Finding the strain along [001] under uniaxial stress at which MnFe2Ni5Pt2 (P4mm) reaches a target mean nearest-neighbour distance

To find the strain along [001] under uniaxial stress at which the mean nearest-neighbour distance of MnFe2Ni5Pt2 (P4mm) is 2.5253 Å, within 0.0010 Å, I ran a series of calculations with PET-OMat-S in UPET. I should add that I can only run the calculations at -3.6, -2.4, -1.2 and 0 % and at nothing in between.

The first setting was 0 %, with a result of 2.5321 Å.

The value so far was too high, and since stretching a crystal usually moves its atoms apart, the next setting had to lie on the side that corrects this. I chose -2.4 %, which gave 2.5177 Å.

Drawing a straight line through the last two results puts the target at roughly -1.1 %. The closest setting I could use was -1.2 %, and there the result was 2.5257 Å.

Since this lies within the tolerance, the search was complete after three runs.

To keep things in one place, I have collected all of those runs below, in the order they were made.

```
strain (%)	mean nearest-neighbour distance (Å)
0	2.5321
-2.4	2.5177
-1.2	2.5257
```